# Screening of crystals that contain selenium by band gap

Among 15 crystals that contain selenium, the one with a band gap of 3.0 eV, within 0.1 eV, was sought. The band gap was calculated for one candidate at a time with PBE in ABINIT. Prior to these calculations, the structures were relaxed with LDA. The following table gives the known mean atomic mass of every candidate.

```
candidate      structure  mean atomic mass (u)
Na2Se       antifluorite                  41.7
Hg6TeSe3S2          P3m1                 136.0
ScInSe3         P6_3/mmc                  79.3
Sn2SeS            P4/mmm                  87.1
Cu2Se       antifluorite                  68.7
Li2Se       antifluorite                  31.0
Mg6TeSe3S2          P3m1                  47.9
Hg2TeSe             P3m1                 151.9
Zn2SeS            P4/mmm                  60.4
SnPbTeSe            P3m1                 133.1
Zn6TeSe3S2          P3m1                  68.4
Ag2Se       antifluorite                  98.2
HgPbTeSe            P3m1                 153.6
Cd2TeSe             P3m1                 107.8
Zn2TeSe             P3m1                  84.3
```

Among crystals that contain selenium, a higher mean atomic mass has been found in earlier results to go mostly with a smaller band gap, and the choice of candidates was guided accordingly. A value of 0.2 eV was obtained for the first candidate, HgPbTeSe. As the value fell short of the target, Li2Se, whose mean atomic mass is lower at 31.0 u, was calculated next and gave 2.9 eV. This crystal was therefore identified as the one sought, after two runs.